Target mean nearest-neighbour distance of LiMnRhO4 (Imma) and the corresponding strain along [100] under uniaxial stress

The question is at which strain along [100] under uniaxial stress the mean nearest-neighbour distance of LiMnRhO4 (Imma) comes to 1.922 Å, within 0.001 Å. It was answered by calculations with PBEsol using Quantum ESPRESSO 7.5. Runs are restricted to the settings -2, -1, 0, +1 and +2 %.

Initially, a value of 1.929 Å was obtained at +1 %. Because stretching a crystal usually moves its atoms apart, a value that is too high indicates on which side the next setting should lie. Accordingly, -1 % was tried, with a result of 1.924 Å. By a linear estimate, the target is reached at about -1.8 %. The run at the nearest setting, -2 %, yielded 1.922 Å. As this falls within the tolerance, no further settings were examined.